Selection of a crystal from films with (001) faces by its ionisation energy

Target: an ionisation energy of 6.45 eV, within 0.08 eV. Candidates: 8 films with (001) faces. Each is calculated in turn with rev-vdW-DF2 in CP2K. The crystal structures had been relaxed with PBE before these calculations.

Input data: the band gap of each candidate, from earlier calculations.

| candidate | crystal structure | film | band gap (eV) |
|---|---|---|---|
| ScN(001) | rock salt | 4.5 Å | 0.52 |
| MgTi2O5(001) | Cmcm | 10.1 Å | 2.13 |
| RuP4(001) | P-1 | 11.7 Å | 0.23 |
| Na3AsS4(001) | P-42_1c | 18.0 Å | 1.56 |
| LaNbO4(001) | I4_1/a | 11.7 Å | 3.87 |
| SiGe(001) | Pnma | 3.4 Å, H-capped | 1.45 |
| BaAgO2(001) | Cmcm | 8.7 Å | 0.87 |
| KSbSe2(001) | P2/c | 18.8 Å | 1.09 |

The choice of candidates relies on earlier results for films with (001) faces. There, the ionisation energy mostly rises with the band gap. Those with a larger band gap mostly have a higher ionisation energy. The search starts with ScN(001). The calculated ionisation energy is 3.65 eV. Too low. The next pick is LaNbO4(001), whose band gap is larger, at 3.87 eV. It gives 7.09 eV. The value lies above the target. So the next candidate should have a smaller band gap. MgTi2O5(001) is chosen, at 2.13 eV. Its result is 6.41 eV. Its value meets the target of 6.45 eV within the tolerance. The search stops with this crystal.